Here the task is to tune the share of In replaced by Ga until the density of AlIn3SbP3 (Cm) is 4.638 g/cm³, within 0.020 g/cm³. The runs are done with MACE-MPA-0+D3(BJ) in MACE. The available runs cover 0, 16.7, 66.7, 83.3 and 100 %, and no other settings.

The first run, at 100 %, gives 4.250 g/cm³. With 66.7 %, the next run gives 4.408 g/cm³. This is the only direction left, because the first run used the last setting at one end of the range and its value was too low. A linear estimate based on the last two runs points to about 18 %. We take the nearest available setting, 16.7 %, which gives 4.600 g/cm³. A straight line through the last two runs reaches the target at about 7 %. The nearest available setting is 0 %, which gives 4.652 g/cm³. This lies within the tolerance of the target, so no further runs are needed.